The goal is to find which of 10 crystals that contain tantalum has a formation energy of −1.1239 eV/atom, within 0.0900 eV/atom. The formation energy is calculated with SevenNet-l3i5 in SevenNet 0.13.0, one candidate at a time.

The next table shows one value per candidate. It is the mean nearest-neighbour distance, taken from earlier calculations.

| candidate | structure | mean nearest-neighbour distance (Å) |
|---|---|---|
| ZrTa2C3 | Immm | 2.244 |
| TiTaO4 | I4_1md | 2.003 |
| SrLi2Ta2Te7 | I4/mmm | 2.842 |
| HfTiTaN3 | P3m1 | 2.181 |
| Li2TaNbS6 | R3 | 2.389 |
| TaN | WC type | 2.239 |
| LaTa2AgO7 | P4/mmm | 2.120 |
| TaNb2C3 | Immm | 2.242 |
| TiTaNb3Ru5 | Pm | 2.640 |
| La2TaNbO8 | C2 | 1.999 |

The choice of candidate follows earlier results. For crystals that contain tantalum, the mean nearest-neighbour distance and the formation energy mostly rise together.

I started with ZrTa2C3. The calculation gives −0.7389 eV/atom.

The value lies above the target. A crystal with a smaller mean nearest-neighbour distance is therefore next. This is HfTiTaN3, at 2.181 Å. The result is −1.4828 eV/atom.

A straight line through the last two results puts the target at a mean nearest-neighbour distance of about 2.211 Å. Of the remaining candidates, TaN comes nearest, with 2.239 Å. It gives −1.1820 eV/atom.

This crystal meets the target. No further candidates need to be checked.